The goal is a band gap of 1.4 eV, with a tolerance of 0.1 eV. We go through 8 crystals of space group P4mm one at a time and calculate the band gap with mBJ in VASP 6.6.1. Before these calculations, we relax all crystal structures with PBE.

Below, each candidate appears with its known mean atomic mass.

| candidate | mean atomic mass (u) |
|---|---|
| SrTi2PbO6 | 48.65 |
| Ba2ZrTiO6 | 50.97 |
| YSc2InN4 | 43.71 |
| PbZrO3 | 69.28 |
| ZrGeO3 | 42.37 |
| SrZr2PbO6 | 57.33 |
| Sr2HfTiO6 | 49.76 |
| CaTi2PbO6 | 43.90 |

Earlier results for crystals of space group P4mm show that those with a higher mean atomic mass mostly have a larger band gap. This guides the choice of the next candidate. We start with PbZrO3, which gives 3.3 eV. The result lies above the target. We move to a lower mean atomic mass and take SrTi2PbO6 (48.65 u), which yields 2.4 eV. To bring the result down toward the target, we choose a lower mean atomic mass: YSc2InN4 with 43.71 u, giving 1.4 eV. This meets the target of 1.4 eV, and the search stops after three runs.